# Picking a crystal by its effective electron mass from crystals that contain cadmium

The task: among 14 crystals that contain cadmium, find one with an effective electron mass of 0.042 mₑ, within 0.005 mₑ. Each candidate takes an r2SCAN calculation in VASP 6.6.1, run one after another.

We start from the minimum direct gap values of the candidates, which come from earlier calculations:

```
candidate           minimum direct gap (eV)
ZnCd3Te4 (Pm)                          1.22
Cd3HgS4 (P3m1)                         0.94
Zn3CdHgS5 (R3m)                        1.17
MgIn4CdSe8 (F-43m)                     1.11
Ga4CdSb4S (R3m)                        0.37
Cd4HgTe5 (Imm2)                        0.76
Sc3ZnGaCdO8 (R3m)                      3.23
Zn3CdTe2S2 (Cmm2)                      1.16
Cd5SeS4 (R3m)                          1.18
CdHgS2 (R3m)                           0.50
Ga2CdGeAs4 (I-42m)                     0.42
AlCdSbS (R3m)                          0.64
Zn2Cd3HgS6 (Cm)                        1.35
MgCdHgTe3 (Imm2)                       1.01
```

For crystals that contain cadmium, earlier results suggest that the effective electron mass is mostly larger when the minimum direct gap is larger. We let this guide the search. Candidate one is Cd5SeS4, and its effective electron mass is 0.137 mₑ. The result is above the target, so we move to a smaller minimum direct gap. The crystal Ga4CdSb4S, at 0.37 eV, gives 0.039 mₑ. That is close enough to the target of 0.042 mₑ, so this crystal is the answer.